### Selection of a crystal of prescribed minimum direct gap from films that contain nitrogen

The target is a minimum direct gap of 0.523 eV ± 0.080 eV. Among 12 films that contain nitrogen, candidates are calculated one by one using rev-vdW-DF2 (CP2K).

Previously calculated mean nearest-neighbour distances for all candidates are as follows.

```
candidate          crystal structure                    film  mean nearest-neighbour distance (Å)
YIn2N3(010)                     Immm                   7.2 Å                               2.3452
YSc3Ga2In3N9(010)                  –  7 Å, Ga at the surface                               2.2244
ScN(001)                   rock salt                   6.8 Å                               2.1945
Al5B5As2N8(11-20)                  –  7 Å, As at the surface                               1.6669
AlGaAsN(11-20)                  P3m1                   3.6 Å                               1.9752
AlBN2(11-20)                       –   7 Å, N at the surface                               1.5991
Al5B5Sb2N8(11-20)                  –  7 Å, Sb at the surface                               1.6886
Lu2YSc3In3N9(010)                  –  7 Å, Lu at the surface                               2.2805
YSc2In2N5(110)                  C2/m                   9.4 Å                               2.1562
YSc3Al2In3N9(010)                  –  7 Å, Al at the surface                               2.1840
YScInN3(010)                       –   7 Å, Y at the surface                               2.2904
Al5B5P2N8(11-20)                   –   7 Å, P at the surface                               1.6543
```

Candidates are ordered using a trend found earlier for films that contain nitrogen, in which a larger mean nearest-neighbour distance mostly goes with a smaller minimum direct gap. The first candidate, YIn2N3(010), gives a minimum direct gap of 0.203 eV. The last value lies below the target. Moving to a smaller mean nearest-neighbour distance, YSc3Ga2In3N9(010) (2.2244 Å) is calculated, and 0.386 eV is obtained. Assuming a straight line through the last two results, the target lies at a mean nearest-neighbour distance of about 2.1340 Å. YSc2In2N5(110) (2.1562 Å) is closest and yields 0.546 eV. As this result lies within tolerance of the target value, this crystal is the one sought.